The task is to find a crystal with a minimum direct gap of 1.574 eV, within 0.200 eV, among 11 crystals of space group I-4. Each candidate is calculated separately with PBE in GPAW 26.7.0. The calculations start from structures relaxed with another method, PBEsol. The candidates and their known mean atomic masses appear in the table.

| candidate | mean atomic mass (u) |
|---|---|
| AlGaCu2Se4 | 67.46 |
| Si5CN8 | 18.89 |
| ZnGa2Se4 | 74.39 |
| LiGeBO4 | 22.05 |
| Al5As4P | 46.56 |
| BPO4 | 17.63 |
| Al4GaAs5 | 55.23 |
| LiLaMo2O8 | 38.81 |
| MgCd4O5 | 55.39 |
| Cr2AgBiO8 | 45.74 |
| Li2AlInTe4 | 83.26 |

Among crystals of space group I-4, a higher mean atomic mass has in earlier results mostly gone together with a smaller minimum direct gap. The search draws on this tendency. For LiGeBO4, the first candidate, the calculation yields 5.111 eV. The value lies above the target. A higher mean atomic mass is called for, and MgCd4O5, at 55.39 u, gives 0.340 eV. A straight line through the last two results puts the target at a mean atomic mass of about 46.77 u. Among the remaining candidates, Al5As4P comes nearest with 46.56 u, and it gives 1.885 eV. Since the value is too high, the next candidate should have a higher mean atomic mass. For Al4GaAs5 (55.23 u), the result is 1.655 eV. The result falls within the tolerance around the target. This crystal is therefore the one looked for, found after four runs.